Among 11 crystals of space group C2/m, the search looks for one whose formation energy comes to −2.97 eV/atom, give or take 0.09 eV/atom, calculating candidates one by one with PBEsol in the unnamed plane-wave code.

Previous calculations supply the starting point here, namely the mean nearest-neighbour distance of each candidate:

| candidate | mean nearest-neighbour distance (Å) |
|---|---|
| AlAg | 2.61 |
| NaBiO3 | 2.17 |
| CoRh | 2.53 |
| Na2Al3AgO6 | 2.05 |
| Sc6As2S | 2.61 |
| HfTa2NbC4 | 2.22 |
| Zr4VCr2N7 | 2.13 |
| Sr3Ru2S7 | 2.49 |
| Sc6AlN7 | 2.18 |
| ZrNbO4 | 2.01 |
| Co3Pd2Si10 | 2.30 |

The choice is guided by a trend seen in earlier results for crystals of space group C2/m: those with a larger mean nearest-neighbour distance mostly have a higher formation energy as well.

First in line is Sc6As2S, with a calculated formation energy of −1.15 eV/atom. That is too high, so the next candidate should have a smaller mean nearest-neighbour distance: Sc6AlN7, with 2.18 Å. It gives −1.92 eV/atom. Since the value is above the target, the search moves to a crystal with a smaller mean nearest-neighbour distance, namely ZrNbO4 (2.01 Å), which gives −3.00 eV/atom. With that, the target of −2.97 eV/atom is met within the tolerance, and the search has found its crystal after three runs.